## Finding the pressure at which SnS2 (CdI2 type) reaches a target volume per atom

The task is to find the pressure at which SnS2 (CdI2 type) has a volume per atom of 21.4 Å³, to within 0.1 Å³. Calculations with PBE+D3(BJ), performed in Quantum ESPRESSO, provide the answer. Only the settings 0, 0.5, 1 and 1.5 GPa can be used in the calculations.

The run at 0 GPa serves as a starting point and gives 22.4 Å³. Because the current value is too high and pressure lowers the volume per atom, the setting is moved accordingly. The run at 1 GPa gives 21.8 Å³. A straight line through the last two runs reaches the target at about 1.67 GPa. The nearest available setting is 1.5 GPa, which gives 21.5 Å³. With this value the target of 21.4 Å³ is met within the tolerance, and the search is finished.